Which of the crystals of space group I-4 has the wanted band gap

The question is which of 11 crystals of space group I-4 has a band gap of 1.90 eV, within 0.20 eV. We calculate the band gap with PBE0@PBE in GPAW, one candidate at a time. We took the structures as relaxed with PBE and then ran the calculations on them. The mean atomic mass of every candidate is known in advance, so here it is.

| candidate | mean atomic mass (u) |
|---|---|
| Si5PbN8 | 32.8 |
| HfSnO4 | 60.2 |
| HfSnSe4 | 102.2 |
| ZnAg2SiSe4 | 78.1 |
| Al2GaBN4 | 23.8 |
| ZrHfGe2O8 | 45.2 |
| Al2CdTe4 | 96.7 |
| AlNO4 | 17.5 |
| In2HgSe4 | 106.6 |
| ZrHfSi2O8 | 37.8 |
| SnSiO4 | 35.1 |

Earlier results for crystals of space group I-4 show that those with a higher mean atomic mass mostly have a smaller band gap. That gives us a way to choose the next candidate.

So we try SnSiO4 first, and the band gap is 5.69 eV. Since that's too high, we look for a higher mean atomic mass. For Al2CdTe4 the mean atomic mass is 96.7 u, and the result is 2.98 eV. The result is above the target, so we pick a crystal with a higher mean atomic mass, namely In2HgSe4 at 106.6 u, and get 1.94 eV. This is close enough to the target of 1.90 eV, so the search can stop with this crystal.